## The density of YMn6Sn6 (P6/mmm) as a function of strain along [0001] under uniaxial stress: search for the target value

For YMn6Sn6 (P6/mmm), the strain along [0001] under uniaxial stress giving a density of 8.05 g/cm³ within 0.01 g/cm³ is located with PBE calculations in VASP 6.6.1. Only -1.2, 0, +1.2 and +2.4 % are supported as settings for new runs.

At 0 %, a value of 8.11 g/cm³ is obtained. It is known that stretching a crystal usually lowers its density. With the current value too high, +1.2 % was therefore chosen next, and 8.04 g/cm³ was obtained. The target of 8.05 g/cm³ is thus met within the tolerance, and the search is concluded after two runs. An exact 8.05 g/cm³ would correspond to about +1.03 %, as interpolated between the runs.